Target: a minimum direct gap of 1.77 eV for NaSbO3 (Cmcm), within 0.01 eV. Setting varied: strain along [010] under uniaxial stress. Method: LAK in VASP. Keep in mind that the geometries come from an earlier relaxation with r2SCAN. Only the settings -2, -1, 0, +1 and +2 % can be used here, so any value in between has to be judged from these runs.

We start at 0 %. This gives 1.90 eV.

Too high. One run is not enough to know which way to go, so the next run is at +2 %. It gives 1.77 eV.

That meets the target within the tolerance, which ends the search after two runs.